Calculations with PET-OMAD-S in UPET are carried out at several settings of share of Cd replaced by Zn in order to determine where the mean nearest-neighbour distance of CdTe (rock salt) reaches 2.9646 Å, within 0.0080 Å. Runs can be carried out at 0, 25, 50, 75 and 100 % only.

An initial calculation at 0 % yields 2.9971 Å. With the first run placed at the limit of the range and its value above the target, the choice of direction is fixed. The workflow proceeds to 50 %, for which the result is 2.9240 Å. A straight line through the last two runs reaches the target at about 22 %. The nearest available setting is 25 %, which gives 2.9634 Å. The result matches the target within the tolerance, and the workflow stops after three runs.

The runs described above are listed below in the order in which they were performed.

| share replaced (%) | mean nearest-neighbour distance (Å) |
|---|---|
| 0 | 2.9971 |
| 50 | 2.9240 |
| 25 | 2.9634 |